### Which of the sheets that contain tellurium has the wanted effective hole mass

Among 8 sheets that contain tellurium, which has an effective hole mass of 0.165 mₑ? We accept a deviation of 0.010 mₑ. The effective hole mass comes from LDA calculations in GPAW 26.7.0, one candidate at a time. The structures were relaxed beforehand with rev-vdW-DF2.

We already know the band gaps from earlier calculations. They are:

| candidate | form | band gap (eV) |
|---|---|---|
| ZnSnTe2 | 2 layers | 0.3 |
| Sn4Te2SeS | single layer | 0.6 |
| Ge2TeSe | 3 layers | 0.4 |
| MoTeSe | 3 layers | 0.5 |
| WTeSe | single layer | 1.4 |
| As4Te3S3 | single layer | 0.9 |
| Sn2TeSe | single layer | 0.4 |
| Ge4TeSeS2 | single layer | 1.1 |

Earlier results for sheets that contain tellurium link the two properties: a larger band gap usually means a larger effective hole mass. We use this to choose. First comes As4Te3S3, with a result of 0.307 mₑ. We need to come down, so we choose Sn4Te2SeS, whose band gap is smaller, at 0.6 eV. This gives 0.338 mₑ. The result for Sn4Te2SeS moved away from the target, against the rule of thumb. So band gap is not all that counts. The search goes on. Since the value is too high, the next candidate has a smaller band gap. That is ZnSnTe2, with 0.3 eV. Its result is 0.171 mₑ. So this crystal is the one. The search took three runs.